Choosing among point defects in crystals that contain scandium by substitution energy

This example searches among 13 point defects in crystals that contain scandium. The goal is a substitution energy of 3.10 eV, within 0.30 eV. Each run calculates one candidate with r2SCAN in the unnamed plane-wave code. Earlier calculations give the change in volume per atom of each candidate. They are listed below.

```
candidate,crystal structure,defect,change in volume (%)
Sc2AlSi2,P4/mbm,"Ge-doped, cell of 30 atoms",0.12
Sc2C,CdI2 type,"N-doped, cell of 27 atoms",-1.37
Sc2GaN3,Cmc2_1,"Cd-doped, cell of 36 atoms",1.17
ScNi2,cubic Laves,"Ti-doped, cell of 24 atoms",-1.10
ScInCu,P6_3/mmc,"Hf-doped, cell of 36 atoms",-0.35
ScAlIn2O6,R3,"Sn-doped, cell of 40 atoms",3.42
MgSc,CsCl type,"Li-doped, cell of 32 atoms",-0.35
Sc4AlN5,I4/m,"S-doped, cell of 30 atoms",3.70
Sc3InN2,P6_3/mmc,"C-doped, cell of 36 atoms",0.91
ScSbO4,I-4,"Lu-doped, cell of 48 atoms",1.38
ScCu,CsCl type,"Ta-doped, cell of 32 atoms",-0.70
LuScAl2O6,P-3m1,"Cl-doped, cell of 30 atoms",4.41
ScN,P6_3/mmc,"O-doped, cell of 32 atoms",-0.31
```

Among point defects in crystals that contain scandium, a larger change in volume per atom mostly goes with a higher substitution energy. This is known from earlier results, and it guides our choice.

The search begins with Ge-doped Sc2AlSi2, which gives 0.98 eV. Too low. We move to a larger change in volume per atom and choose Cd-doped Sc2GaN3 (1.17 %). This gives 6.01 eV. A straight line through the last two results puts the target at a change in volume per atom of about 0.56 %. Of the crystals left, C-doped Sc3InN2 comes nearest, with 0.91 %. It gives 2.53 eV. Summary of the search. Lower bound on the change in volume per atom: 0.91 %. Upper bound: 1.17 %. Both bounds follow from the results so far and the search rule. Untried candidates in this range: none. Closest result: C-doped Sc3InN2, with 2.53 eV.